# Which strain along [100] under uniaxial stress brings LuScSi2O7 (C2) to the wanted volume per atom

At which strain along [100] under uniaxial stress does LuScSi2O7 (C2) reach a volume per atom of 12.125 Å³, within 0.005 Å³? I worked this out with PBE calculations in VASP. The setup allows runs at -2.25, -1.5, -0.75 and 0 %, but not at any other setting.

Starting at 0 %, the calculation gave 12.221 Å³. With the current value too high, and given that stretching a crystal usually gives it more volume, the sensible next step was −1.5 %. It produced 12.156 Å³. A straight line through the last two runs reaches the target at about −2.22 %. The nearest setting available is −2.25 %, which gave 12.126 Å³. With that, the target of 12.125 Å³ is met within the tolerance, and the search is done.

In case it helps, the table below has each of these runs, in the order they were made.

```
strain (%)  volume per atom (Å³)
0                         12.221
−1.5                      12.156
−2.25                     12.126
```